**On the share of Hf replaced by Ge required for a prescribed density of Hf3N4 (I-43d)**

The question addressed here is at which share of Hf replaced by Ge the density of Hf3N4 (I-43d) reaches 6.70 g/cm³, within 0.30 g/cm³. It is answered by r2SCAN+D3(BJ) calculations in the unnamed code. Runs can be performed at 0, 33.3, 66.7, 83.3 and 100 % and at no other settings.

The first run, at 100 %, gives 5.82 g/cm³.

The search began at an extreme of the available settings. The value obtained there was too low, which leaves only settings on one side. Of these, 66.7 % is taken next and gives 7.83 g/cm³.

From a linear estimate based on the last two runs, the target lies at about 85 %. The next run is therefore made at 83.3 %, the nearest available setting, and gives 6.54 g/cm³.

The result is within the tolerance, so the search is complete after three runs.